Searching among gold-doped crystals for a target substitution energy

We search 10 gold-doped crystals for one with a substitution energy of 1.0 eV to within 0.1 eV. Candidates are calculated one after another using PET-OMat-S in UPET. Earlier calculations provide the distance to the site's neighbours for every candidate. These values are collected below.

\begin{tabular}{lrrr}
\hline
candidate & crystal structure & defect & mean distance to neighbours (Å) \\
\hline
Al3NiCu & P-3m1 & Au-doped, cell of 30 atoms & 2.686 \\
Zn2CdTe3 & P3m1 & Au-doped, cell of 24 atoms & 2.750 \\
AlAg & R-3m & Au-doped, cell of 32 atoms & 2.877 \\
Al2CoAg & P4/mmm & Au-doped, −3\% biaxial strain in the (001) plane, cell of 32 atoms & 2.850 \\
ZnBeO2 & I-42d & Au-doped, cell of 40 atoms & 2.237 \\
Na3In2Ag & Fd-3m & Au-doped, cell of 24 atoms & 2.967 \\
Mg6InAg & P4/mmm & Au-doped, cell of 32 atoms & 3.095 \\
PtIr & Pmmn & Au-doped, cell of 32 atoms & 2.808 \\
Cu3Pt & Cu3Au type & Au-doped, cell of 32 atoms & 2.696 \\
Al4CoNi3 & P4/mmm & Au-doped, cell of 32 atoms & 2.614 \\
\hline
\end{tabular}

The choice of the next candidate follows a tendency seen in earlier results for gold-doped crystals, where a larger distance to the site's neighbours mostly goes with a lower substitution energy. A first calculation for Au-doped Na3In2Ag yields -0.6 eV. The result lies below the target. Moving to a smaller distance to the site's neighbours, we calculate Au-doped Zn2CdTe3 (distance to the site's neighbours 2.750 Å) and find 1.1 eV. This crystal is therefore the one that was sought, and the search ends after two runs.